Among 15 films with (010) faces, the one with a net spin moment per atom of 0.369 μB, within 0.050 μB, is sought. The net spin moment per atom is calculated for one candidate at a time, with PBE in VASP. The crystal structures were relaxed beforehand with PBEsol. This is a different method.

For each candidate, density of states near the Fermi level has already been calculated. The results are given in the table.

```
candidate          crystal structure                     film  DOS within 0.2 eV of the Fermi level (states/eV per atom)
Fe3Te4S2(010)                      –    9 Å, S at the surface                                                       0.67
FeNiB(010)                         –   8 Å, Fe at the surface                                                       0.78
Nb5Mn3Fe2(010)                     –  11 Å, Fe at the surface                                                       1.00
TaCrO4(010)                     Cmmm                   13.1 Å                                                       0.11
Fe2Ni3PdB3(010)                    –   8 Å, Pd at the surface                                                       0.68
Nb5Mn3Cr2(010)                     –  11 Å, Cr at the surface                                                       1.07
NaMnH4(010)                     Cmmm                    6.8 Å                                                       0.20
AlCo2Ir(010)                    Immm                    4.1 Å                                                       1.01
FeCoRu(010)                        –   8 Å, Ru at the surface                                                       1.25
Fe3Co5Ni5Ru2(010)                  –   9 Å, Ru at the surface                                                       1.35
NbMn(010)                          –  11 Å, Mn at the surface                                                       1.04
MnFe2Ni3B6(010)                    –   9 Å, Mn at the surface                                                       0.44
FeCoNi(010)                     Imm2                    8.8 Å                                                       1.17
Fe3Te4Se2(010)                     –   9 Å, Se at the surface                                                       0.75
CoNiPt(010)                     Imm2                    8.9 Å                                                       1.27
```

Earlier results for films with (010) faces show that those with a higher density of states near the Fermi level mostly have a larger net spin moment per atom. This is used to guide the choice.

The first candidate is FeCoRu(010). Its net spin moment per atom comes out as 1.388 μB.

The value is too high. The next candidate, MnFe2Ni3B6(010), has a lower density of states near the Fermi level (0.44 states/eV per atom). For it, 0.140 μB is obtained.

A straight line through the last two results puts the target at a density of states near the Fermi level of about 0.59 states/eV per atom. Of the crystals left, Fe3Te4S2(010) comes nearest, with 0.67 states/eV per atom. It gives 0.054 μB.

For Fe3Te4S2(010), the value moved the wrong way. The density of states near the Fermi level is therefore not the only factor. The search goes on. We are below the target, so a crystal with a higher density of states near the Fermi level comes next. For Nb5Mn3Fe2(010), with 1.00 states/eV per atom, the value is 0.373 μB.

This crystal is accordingly the one looked for, and no further crystals are examined.